This study identifies, by calculation, the shear strain between [001] and [100] required for the maximum zone-centre phonon frequency without LO shift of AlGa2P3 (Imm2) to equal 432.19 cm⁻¹ within 0.60 cm⁻¹. All runs use PBE as implemented in the unnamed plane-wave code. The settings considered here are limited to 0, +2.25, +4.5 and +6.75 %.

An initial run at 0 % yields 423.77 cm⁻¹. With the extreme setting yielding an insufficient value in the first run, the remaining candidates all lie on a single side. The subsequent calculation at +2.25 % returns 427.27 cm⁻¹. The last two runs, joined by a straight line, indicate a setting of about +5.4 %. The nearest available choice is +4.5 %, returning 431.81 cm⁻¹. The target of 432.19 cm⁻¹ is reached at +4.5 %, where the value is 431.81 cm⁻¹. In total, three runs were needed.

The table below collects every run reported here, in the sequence in which it was performed.

```
strain (%)	max. phonon at Γ, no LO shift (cm⁻¹)
0	423.77
2.25	427.27
4.5	431.81
```